The pressure is to be found at which Li2TiWO6 (R3) has a lattice parameter a of 5.04 Å, within 0.01 Å. Calculations are done with PET-OMat-S in UPET 0.3.1. Runs can be performed at the following settings only: 0, 3, 6 and 9 GPa.

At 0 GPa, the first result is 5.14 Å. The value so far is too high. Since pressure usually shortens the lattice parameters, 6 GPa was run next. It gave 5.07 Å.

A straight line through the last two runs reaches the target at about 8.6 GPa. The nearest available setting, 9 GPa, gives 5.04 Å. The target of 5.04 Å is met within the tolerance. The search is complete after three runs.